MgO (rock salt): finding the thickness of a film with (001) faces that gives a chosen band gap

At what thickness of a film with (001) faces does the band gap of MgO (rock salt) reach 4.347 eV, within 0.009 eV? Calculations with r2SCAN in VASP 6.6.1 answer this question. The structures used here come from an earlier relaxation with PBEsol. Runs are possible at 4.2, 8.4, 12.6 and 16.8 Å and at no other setting.

Starting at 8.4 Å, we obtain 4.249 eV. The first result is too low. A second run at 4.2 Å is needed to see the trend, and it gives 4.012 eV. This moved the result further from the target. The opposite side is tried next, at 12.6 Å, with a result of 4.323 eV. The direction was right, but the step was too short. At 16.8 Å, further along, the value is 4.346 eV. This meets the target of 4.347 eV within the tolerance. The search stops after four runs.